Among 13 films that contain indium, the one with a surface energy of 0.23 J/m² is to be found, to within 0.04 J/m². The candidates are calculated one at a time in UPET with PET-OMat-S. For each candidate, the mean nearest-neighbour distance has been calculated before. The values are as follows.

```
candidate         crystal structure    film  mean nearest-neighbour distance (Å)
AlGaInAs3(010)                 Imm2   4.2 Å                               2.4675
Ga2InAs2P(11-20)               P3m1   8.2 Å                               2.4630
GaIn2As2P(11-20)               P3m1   8.4 Å                               2.5225
GaIn2Sb3(010)                  Imm2  20.3 Å                               2.7631
InP(110)                zinc blende   6.2 Å                               2.5601
InTe(001)                 rock salt   9.4 Å                               3.0953
ScAl2InN4(11-20)               P3m1   8.3 Å                               1.9189
GaIn3Sb4(010)                    Cm  11.6 Å                               2.7786
InCuSe2(110)                  I-42d   4.2 Å                               2.4627
In2O3(110)                     C2/m  12.7 Å                               2.0761
InBi(110)               zinc blende  19.3 Å                               2.9623
AlInSbP(11-20)                  R3m  10.7 Å                               2.4896
InAu3(100)                     Pmmn   9.4 Å                               2.9393
```

Earlier results for films that contain indium show that those with a larger mean nearest-neighbour distance mostly have a lower surface energy. This is used to guide the choice of the next candidate.

1. A value of 0.36 J/m² is obtained for GaIn2Sb3(010), the first candidate.
2. The value is too high. The next candidate is therefore InAu3(100), whose mean nearest-neighbour distance of 2.9393 Å is larger, and 0.56 J/m² is found for it.
3. The result for InAu3(100) has moved away from the target, against the rule of thumb. So mean nearest-neighbour distance is not all that counts, and the search is continued. A larger mean nearest-neighbour distance should bring the value down, so InTe(001) is chosen, with 3.0953 Å. Its result is 0.16 J/m².
4. A linear estimate from the last two results gives a mean nearest-neighbour distance of about 3.0680 Å for the target. Among those left, InBi(110) is nearest with 2.9623 Å. It gives 0.24 J/m².

The crystal that was sought has thus been found.